What we set out to find was the share of As replaced by P that brought the lattice parameter a of ZnGeAs2 (I-42d) to 5.50 Å within 0.01 Å, using PET-OMat-S calculations in UPET 0.3.1. Only the settings 0, 25, 50, 75 and 100 % are admissible for the calculations.

At 50 %, the starting point, the calculation gave 5.62 Å.

The value was above the target, but a single point did not show the direction, so we tried 100 % next and got 5.50 Å.

That was within the tolerance, so we stopped there.